We look for a minimum direct gap of 2.46 eV, within 0.10 eV, among 8 crystals of space group P-62m. The candidates are calculated one after the other with LDA, run in CP2K 2026.2.

Before we begin, it helps to see what is known. Earlier calculations give the following volumes per atom for the candidates.

```
candidate  volume per atom (Å³)
AlBN2                    10.639
B6PN5                     9.803
InBN2                    11.930
ScB5N6                    9.135
B6AsN5                   10.019
GaB5N6                    9.429
AlB5N6                    9.274
InB5N6                    9.780
```

In earlier results for crystals of space group P-62m, crystals with a larger volume per atom mostly show a smaller minimum direct gap. The choice of candidate follows this trend. We start the search with InBN2 and obtain 1.11 eV. We are below the target, so the next crystal should have a smaller volume per atom. AlBN2 fits, with 10.639 Å³, and gives 2.52 eV. The calculation for AlBN2 gives 2.52 eV, which is close enough. This is the answer.